### The strain normal to the plane of W3MoTe6Se2 (Pm) as a function of biaxial strain in the (001) plane: work so far

For W3MoTe6Se2 (Pm), the task is to tune the biaxial strain in the (001) plane until the strain normal to the plane is 0.61 %, within 0.10 %. Each setting is calculated with PBE+D3(BJ) in GPAW. Only the settings -1, -0.5, +0.5 and +1 % are available for runs.

Our first calculation was done at +1 %. It gives -1.39 %. Our current value was too low. Physics helps here: a crystal that is stretched in a plane usually gets thinner across it. That fixes the side of the next setting, +0.5 %, and the run there gave -0.71 %. Drawing a straight line through the last two results puts the target at roughly -0.47 %. The next run was therefore at -0.5 %, the nearest available setting, and gives 0.65 %. That meets the target of 0.61 % within the tolerance, which ends the search after three runs.

The table below lists all runs described above, in the order in which they were made.

```
strain (%)  normal strain (%)
1                       -1.39
0.5                     -0.71
-0.5                     0.65
```